### Screening of crystals of space group P4/mmm that contain zinc for a target elastic constant C33

The objective was an elastic constant C33 of 102 GPa, within 5 GPa, from one of 9 crystals of space group P4/mmm that contain zinc. Candidates were calculated one after another in the unnamed plane-wave code with r2SCAN.

The table below records the formation energy of each candidate, as obtained in earlier calculations.

```
candidate	formation energy (eV/atom)
Mg5ZnO6	-2.7327
Mg5ZnS6	-1.5227
Mg5ZnSe6	-1.2992
HfZn2Ge	-0.3076
Mg2ZnCdO4	-2.0610
ZnSnPF	-0.6975
ZnCdSn2O4	-0.9036
BaHfZn2	-0.0750
Mg6Zn2BN	-0.0341
```

The choice was guided by earlier results for crystals of space group P4/mmm that contain zinc, among which a higher formation energy mostly went with a lower elastic constant C33.

Run one was done for Mg5ZnSe6 and gave 125 GPa. With the result too high, the search moved to a higher formation energy: ZnCdSn2O4 (-0.9036 eV/atom), which gave 186 GPa. The rule of thumb failed for ZnCdSn2O4, whose result moved further from the target. The formation energy was clearly not the only influence, and the search proceeded. Since the value exceeded the target, BaHfZn2 was chosen for its higher formation energy of -0.0750 eV/atom. The result was 101 GPa. This crystal satisfied the criterion, and the search was closed.